We want to find, among 9 crystals that contain germanium, one with a formation energy of -0.6256 eV/atom give or take 0.1000 eV/atom. Each candidate is calculated in turn using the unnamed plane-wave code with PBE.

From earlier calculations, the volume per atom of every candidate is already known:

| candidate | structure | volume per atom (Å³) |
|---|---|---|
| Ti4Co7Ge6 | Im-3m | 13.2 |
| Ni6Pt2Si7Ge | Pm | 13.2 |
| ZrHfSiGeO8 | I-4 | 10.4 |
| Zr4Co7Ge6 | Im-3m | 14.4 |
| Hf4Co7Ge6 | Im-3m | 14.2 |
| Cr3Co3Ge2 | P-6m2 | 11.7 |
| SiGe2Pb | P-4m2 | 27.1 |
| SiGeO4 | Cmmm | 8.9 |
| Zr3GeO8 | I-42m | 11.2 |

In earlier results for crystals that contain germanium, the formation energy was mostly higher where the volume per atom was larger. We use that to pick the next candidate.

1. First up is SiGeO4. The calculation gives a formation energy of -2.0609 eV/atom.
2. Since we fell short, the next choice is Zr4Co7Ge6, with a larger volume per atom of 14.4 Å³. Its result is -0.6091 eV/atom.

The result lies within the tolerance, which makes this crystal the answer.